**Adjustment of biaxial strain in the (100) plane to reach the required minimum direct gap of ZrO2 (P4_2/mnm)**

Target: a minimum direct gap of 3.48 eV for ZrO2 (P4_2/mnm), tolerance 0.01 eV. Variable: biaxial strain in the (100) plane. Calculations: PBE in FLEUR MaX-R8.1. The accessible settings are limited to -2.4, -1.2, 0, +1.2 and +2.4 %.

At 0 %, the first result is 3.57 eV. This is above the target. One run does not show which direction to go, so a second run is made at +1.2 %. It gives 3.53 eV. A straight line through the last two runs reaches the target at about +2.7 %. The nearest available setting is +2.4 %, which gives 3.48 eV. This is within tolerance of the target, and the search ends.